## Biaxial strain in the (001) plane required for a target minimum optical phonon frequency in ZnCdO2 (P-4m2)

For ZnCdO2 (P-4m2), the biaxial strain in the (001) plane giving a minimum optical phonon frequency of 85 cm⁻¹, within 1 cm⁻¹, is located through PBEsol calculations in VASP 6.6.1. Calculations can be set up at -2.4, -1.2, 0, +1.2 and +2.4 % and at no other settings.

The search begins at 0 %, with a result of 94 cm⁻¹. This is too high, and one run does not show which direction lowers it. A second run at +1.2 % gives 97 cm⁻¹. From a straight line through the last two points, the target lies near -3.6 %. At -2.4 %, the nearest setting, the result is 86 cm⁻¹. The result lies within the tolerance, and no further runs are needed.